**Search among crystals that contain antimony for a given mean nearest-neighbour distance**

Target mean nearest-neighbour distance: 2.6457 Å, within 0.0100 Å. Candidates: 10 crystals that contain antimony. Calculated one by one, rev-vdW-DF2, VASP.

Mean atomic mass for all candidates, known beforehand:

```
candidate	mean atomic mass (u)
BiSb5Te7Se2 (Cm)	124.59
FeSbTe4 (P2/m)	114.67
BiSb3Te4Se2 (R3m)	124.26
Sn2SbS2Cl3 (Cmc2_1)	66.21
SnPbSbF (Amm2)	116.67
In2SbBr (P-6m2)	107.83
Bi3SbTe2Se2S2 (Cm)	122.60
GaSb (zinc blende)	95.74
NbGe2Sb (P3m1)	89.98
SbSBr (Pnma)	77.91
```

We pick using a trend seen before in crystals that contain antimony. Those with a higher mean atomic mass mostly have a larger mean nearest-neighbour distance. The trend is not assumed beyond crystals that contain antimony.

GaSb first. Result: 2.6729 Å. Over target, so lower mean atomic mass next. Candidate SbSBr, mean atomic mass 77.91 u. Result: 2.6710 Å. Too high. Next comes Sn2SbS2Cl3, whose mean atomic mass is lower at 66.21 u. Its result is 2.6440 Å. So this crystal meets the target of 2.6457 Å. Search finished after three runs.